# Tuning the mean nearest-neighbour distance of CoNi2Ge6 (I4/mmm) by biaxial strain in the (001) plane

Calculations with PBE in VASP are used to find the biaxial strain in the (001) plane at which the mean nearest-neighbour distance of CoNi2Ge6 (I4/mmm) comes to 2.4677 Å, to within 0.0007 Å. Calculations are available only at -1, -0.5, 0, +0.5 and +1 %.

Starting at +0.5 %, the calculation gives 2.4712 Å. Stretching a crystal usually moves its atoms apart, as is known. As the value so far is too high, the search continues with -0.5 %, which produces 2.4643 Å.

The last two results, joined by a straight line, point to about -0.01 %. The nearest available setting is used, at 0 %, and gives 2.4675 Å. The result meets the target of 2.4677 Å within the tolerance, so the search stops after three runs.